Which strain along [110] under uniaxial stress gives AlAs (zinc blende) a longitudinal speed of sound of 5.78 km/s, allowing 0.01 km/s? The answer comes from calculations with PBEsol, run in Quantum ESPRESSO. Runs can only be done at -3, -1.5, 0, +1.5 and +3 %. Nothing in between is available.

The first run, at +3 %, gives 5.74 km/s. Run 1 was at an end of the available range. The value was too low. The search continues on the one remaining side. Setting 0 % gives 5.82 km/s. A straight line through the two latest runs crosses the target at about +1.5 %. The run at +1.5 %, nearest to this, gives 5.78 km/s. That is close enough to the target of 5.78 km/s, so the search stops here after three runs.